**Tuning the volume per atom of FeSb2S4 (Pnma) by pressure**

For FeSb2S4 (Pnma), the volume per atom should reach 18.9 Å³, give or take 0.1 Å³. The setting varied is the pressure, and each run uses r2SCAN in VASP 6.6.1. Runs are available only at the following settings: 0, 2, 4 and 8 GPa.

A first run at 0 GPa yields 20.4 Å³. The value so far is too high. Since pressure lowers the volume per atom, the next setting to try is 4 GPa, and it gives 18.9 Å³. That is within the tolerance of the target, so the search ends after two runs in total.